**Finding the strain along [11-20] under uniaxial stress that gives HfMoP2 (P-3m1) a chosen density**

Which strain along [11-20] under uniaxial stress gives HfMoP2 (P-3m1) a density of 8.397 g/cm³, within 0.007 g/cm³? This is found by calculation, with optB88-vdW in CP2K 2026.2. No setting other than 0, +1.2, +2.4 and +3.6 % can be run.

At 0 %, the first calculation gives 8.545 g/cm³.

The value so far is too high. Since stretching a crystal usually lowers its density, the next setting is +1.2 %, on the side this points to. It gives 8.495 g/cm³.

Drawing a straight line through the last two results puts the target near +3.6 %. At +3.6 %, the nearest available, the value is 8.397 g/cm³.

The result is within the tolerance. The search is complete after three runs.

Each run is listed below in the order it was done.

```
strain (%)  density (g/cm³)
0                     8.545
1.2                   8.495
3.6                   8.397
```